Biaxial strain in the (10-10) plane required for a target mean nearest-neighbour distance in Hf5Ge3 (P6_3/mcm)

Question: at which biaxial strain in the (10-10) plane does the mean nearest-neighbour distance of Hf5Ge3 (P6_3/mcm) reach 2.720 Å, within 0.001 Å? The answer is obtained from r2SCAN calculations in VASP 6.6.1. Calculations are available only at -1.5, -1, -0.5 and 0 %.

At 0 %, the calculation yields 2.728 Å. It is known that stretching a crystal usually moves its atoms apart. As the value so far is too high, the search continued with −0.5 %. The result was 2.720 Å. This is within the tolerance of the target, and the search ends.